The mean nearest-neighbour distance of Lu (hcp) should come to 3.3673 Å, give or take 0.0020 Å. We vary the pressure and compute the mean nearest-neighbour distance with PBE in GPAW 26.7.0. Calculations exist for 0, 0.5, 1 and 1.5 GPa and for no other settings.

We start at 0 GPa. The result is 3.4029 Å.

Because pressure usually brings the atoms closer together, a result that is too high calls for a move toward 0.5 GPa. That run gives 3.3905 Å.

A straight line through the last two runs reaches the target near 1.44 GPa. The closest available setting is 1.5 GPa, which gives 3.3674 Å.

That is close enough to 3.3673 Å. The search stops after three runs.